We want the pressure that brings the mean nearest-neighbour distance of ScAl2GaN4 (P-42m) to 1.94 Å, allowing 0.01 Å either way. Calculations with PBE in GPAW settle this. The workflow supports runs at 0, 5, 10 and 15 GPa and at no other settings.

At 0 GPa, the first run gives 1.96 Å. The value so far is too high. Since pressure usually brings the atoms closer together, the next setting to try is 5 GPa, which gave 1.94 Å. That is inside the tolerance for a target of 1.94 Å, so we stop after two runs.